The question for this entry: at which biaxial strain in the (0001) plane does the volume per atom of TaNbC2 (P-6) reach 11.82 Å³, within 0.02 Å³? We answer it with PET-MAD-S 1.6 calculations in UPET. Only -2.4, -1.6, -0.8 and 0 % are available as settings for a run.

Our first setting is 0 %. It gives 12.26 Å³. The current result is too high. It helps to recall that stretching a crystal usually gives it more volume. Following that, we moved to -1.6 %, with a result of 11.96 Å³. A linear estimate from the last two runs points to about -2.35 %. We run at the closest available setting, -2.4 %, and get 11.81 Å³. That meets the target of 11.82 Å³ within the tolerance, so no further runs are needed.

The table below collects every run mentioned so far, kept in the order it was carried out.

| strain (%) | volume per atom (Å³) |
|---|---|
| 0 | 12.26 |
| -1.6 | 11.96 |
| -2.4 | 11.81 |